Searching crystals of space group P6_3/mmc for a given formation energy

A crystal is sought among 13 crystals of space group P6_3/mmc whose formation energy lies within 0.0800 eV/atom of -0.8759 eV/atom. The candidates are calculated in turn with SevenNet-l3i5, run in SevenNet 0.13.0.

The following table gives the known mean atomic mass of every candidate.

| candidate | mean atomic mass (u) |
|---|---|
| CaClF | 31.5 |
| Zn2Al2O5 | 29.4 |
| Ti3SiC2 | 32.6 |
| KCuAs | 59.2 |
| NaBiO2 | 66.0 |
| LiBC | 9.9 |
| Ni3Sb | 74.5 |
| InAu2 | 169.6 |
| CoPtSi | 94.0 |
| Li3P | 12.9 |
| Cr3Pt | 87.8 |
| NaLiSe2 | 47.0 |
| Ti2InC | 55.6 |

Among crystals of space group P6_3/mmc, earlier results show a common trend: the higher the mean atomic mass, the higher the formation energy, in most cases. This trend directs the search.

For Cr3Pt, chosen first, the result is -0.0764 eV/atom.

Since the value exceeds the target, we turn to a crystal with a lower mean atomic mass, NaLiSe2 (47.0 u). Its result is -0.8339 eV/atom.

Its result lies within the tolerance, so this is the crystal that was looked for.